Which of 13 crystals that contain niobium has a density of 7.9 g/cm³, within a tolerance of 0.3 g/cm³? To answer this, the density is computed for each candidate in turn with PET-MAD-S 1.6 in UPET 0.3.1. The candidates and their known values of the mean atomic mass are presented in the following table.

```
candidate,mean atomic mass (u)
NbAl10W (P321),46
TaNbCo6 (P-6m2),78
NbMoC2 (P4/mmm),53
TaNbCu6Te8 (P-42m),105
NbC (zinc blende),52
TiNbS4 (Pmn2_1),45
Nb2Ge2BiSb (P4mm),110
Ta2Nb4N3 (C2/m),86
NbMoCN (Pmm2),54
TaNbAl4 (P2),64
NbSn2 (Fddd),110
LiNbO3 (R3m),30
NbVN2 (P-6),43
```

For crystals that contain niobium, the mean atomic mass and the density have been found to rise together in most cases, which informs the selection of the next candidate.

The first calculation concerns Ta2Nb4N3 and yields a density of 10.6 g/cm³. The value lies above the target. The next candidate is therefore NbMoCN, with a lower mean atomic mass of 54 u, and its calculation yields 8.3 g/cm³. According to a straight line through the two most recent results, the target corresponds to a mean atomic mass of about 48 u. The candidate closest to this value is NbAl10W, with 46 u, and it produces 4.9 g/cm³. A linear estimate from the last two results puts the target near a mean atomic mass of 53 u. Of the candidates still available, NbMoC2, at 53 u, is closest, and its calculation yields 8.1 g/cm³. This crystal is therefore the one sought, and the search concludes.